Question: which pressure gives WMoO6 (Cmmm) a lattice parameter c of 7.453 Å, to within 0.007 Å? Runs with VASP at the r2SCAN level settle it. No setting other than 0, 5, 10 and 15 GPa can be run.

At 0 GPa, the starting value is 7.602 Å.

With the value too high and given that pressure usually shortens the lattice parameters, the search continues at 5 GPa: 7.549 Å.

From a straight line through the last two runs, the estimate is 14.1 GPa. The run at 15 GPa, nearest to it, gives 7.457 Å.

That is within tolerance, so no further run is needed. The search took three runs.